Calculations with PBE+D3(BJ) in GPAW were used to find the biaxial strain in the (0001) plane at which GaIn3Se3S (P3m1) attains a maximum zone-centre phonon frequency without LO shift of 284.26 cm⁻¹, within 1.00 cm⁻¹. Calculations can be performed only at the following settings: -1.6, -0.8, 0, +0.8 and +1.6 %.

Initially, a value of 279.31 cm⁻¹ was obtained at 0 %. As the value was too low and the direction of change was not yet known, a second run was made at +1.6 %. It gave 269.57 cm⁻¹. A straight line through the last two runs reaches the target at about -0.81 %. The nearest available setting, -0.8 %, gave 284.24 cm⁻¹. The target of 284.26 cm⁻¹ was thus met within the tolerance, and no further runs were made.